Searching crystals that contain lutetium for a target maximum zone-centre phonon frequency without LO shift

Which of 8 crystals that contain lutetium has a maximum zone-centre phonon frequency without LO shift of 87 cm⁻¹, within 20 cm⁻¹? You calculate the maximum zone-centre phonon frequency without LO shift for one candidate at a time with PET-OMAD-S in UPET 0.3.1. Here is the known mean atomic mass of each candidate.

| candidate | structure | mean atomic mass (u) |
|---|---|---|
| LaLuRu6Si4 | P6/mmm | 86.05 |
| LuPtSb | half-Heusler | 163.94 |
| Lu3CuTe2S3 | P-62m | 104.43 |
| LuBi | rock salt | 191.97 |
| LuAl3 | Cu3Au type | 63.98 |
| LuZnAlC2 | P-4m2 | 58.27 |
| LuScN2 | C2/m | 61.98 |
| LuPd3 | Cu3Au type | 123.56 |

The choice follows a trend from earlier results for crystals that contain lutetium. Where the mean atomic mass is higher, the maximum zone-centre phonon frequency without LO shift is mostly lower. Lu3CuTe2S3 comes first, with a maximum zone-centre phonon frequency without LO shift of 376 cm⁻¹. The result lies above the target. You move to a higher mean atomic mass and pick LuPtSb (163.94 u), which yields 147 cm⁻¹. From a linear estimate, the target sits at a mean atomic mass of about 179.53 u. LuBi, with 191.97 u, is the nearest candidate left and gives 99 cm⁻¹. That matches the target of 87 cm⁻¹, and the search ends after three runs.